For LuNi4Sn (F-43m), the biaxial strain in the (001) plane is sought that brings the density to 10.305 g/cm³, within 0.004 g/cm³, using CHGNet 0.3.0 calculations in the chgnet package. Only the settings 0, +0.5, +1 and +1.5 % can be computed.

The search starts at 0 %, which gives 10.313 g/cm³. The value so far is too high. Since stretching a crystal usually lowers its density, the next run uses +1 %, which gives 10.269 g/cm³. The target lies between the results at 0 % and +1 %, so the next run is at +0.5 %. It gives 10.294 g/cm³. No setting meets the tolerance. The results for 0 % and +0.5 % bracket the target of 10.305 g/cm³, but neither lies within tolerance. The closest is 0 %, at 10.313 g/cm³. A straight line between the two results reaches 10.305 g/cm³ at about +0.21 %.